Selecting a crystal by band gap from crystals of two elements

This search looks for a crystal with a band gap of 4.208 eV, within 0.200 eV, among 10 crystals of two elements. Each candidate in turn gets a PBEsol calculation in Quantum ESPRESSO. A relaxation with r2SCAN precedes these calculations and supplies the crystal structures.

The following table gives the mean atomic mass of the candidates, known before the search.

| candidate | structure | mean atomic mass (u) |
|---|---|---|
| SiSn | Amm2 | 73.40 |
| Al2Os | Immm | 81.40 |
| BP | wurtzite | 20.89 |
| AlP | wurtzite | 28.98 |
| GaP | wurtzite | 50.35 |
| SiC | wurtzite | 20.05 |
| Al2O3 | C2/m | 20.39 |
| Ge2Sn | P3m1 | 87.99 |
| SrSe | rock salt | 83.30 |
| AlN | wurtzite | 20.49 |

The choice follows a trend in earlier results for crystals of two elements: where the mean atomic mass is higher, the band gap is mostly smaller.

A calculation on Al2O3 opens the search and returns 4.635 eV. Since the value is too high, the next choice is AlP, with a higher mean atomic mass of 28.98 u. The calculation returns 1.829 eV. A straight line through the last two results puts the target at a mean atomic mass of about 21.70 u. Of the remaining candidates, BP comes nearest (20.89 u) and gives 0.869 eV. The result for BP moves away from the target, against the rule of thumb, so the mean atomic mass does not decide the outcome alone. The search continues. To bring the result up toward the target, we choose a lower mean atomic mass: AlN with 20.49 u, giving 4.143 eV. With this result, the crystal matches the target, and the search finishes.